The task is to find, among 10 crystals of space group R3m, a crystal whose effective hole mass is 0.19 mₑ within 0.02 mₑ. Each candidate is calculated in turn with PBE+D3, using CP2K 2026.2. Previous calculations supply the minimum direct gap for all candidates. They are collected in the following table.

| candidate | minimum direct gap (eV) |
|---|---|
| GaInS2 | 0.829 |
| CuCSN | 2.477 |
| HgPbTe2 | 0.756 |
| Al5In2As5P2 | 0.848 |
| HgPbS2 | 1.059 |
| LiBrO3 | 3.207 |
| Al2In3As4P | 0.308 |
| Al2AsP | 2.155 |
| HgPbSe2 | 0.756 |
| MgZn3HgTe5 | 0.536 |

Earlier results hold a useful trend for crystals of space group R3m. Their effective hole masses mostly rise with their minimum direct gaps, so a larger minimum direct gap points to a larger effective hole mass, and this guides the choice.

1. The calculation for HgPbTe2, the first candidate, gives 0.36 mₑ.
2. The value exceeds the target. A crystal with a smaller minimum direct gap is next, Al2In3As4P with 0.308 eV, and it gives 0.09 mₑ.
3. From a straight line through the two latest results, the target lies at a minimum direct gap of roughly 0.474 eV. We take MgZn3HgTe5, with 0.536 eV, and obtain 0.20 mₑ.

This is the crystal sought. It was found after three runs.